# The biaxial strain in the (100) plane needed for a target maximum zone-centre phonon frequency without LO shift in GaAl3As4 (Amm2)

Goal: find the biaxial strain in the (100) plane that brings the maximum zone-centre phonon frequency without LO shift of GaAl3As4 (Amm2) to 372 cm⁻¹, give or take 1 cm⁻¹. Method: PBEsol, code: GPAW 26.7.0. Calculations can be done at -2.4, -1.2, 0, +1.2 and +2.4 %, and at no other setting.

A first calculation at 0 % yields 377 cm⁻¹. We are above the target and do not yet know which way to move. So the next run is at +1.2 %, which gives 372 cm⁻¹. The result lies within the tolerance, and we stop the search at this point.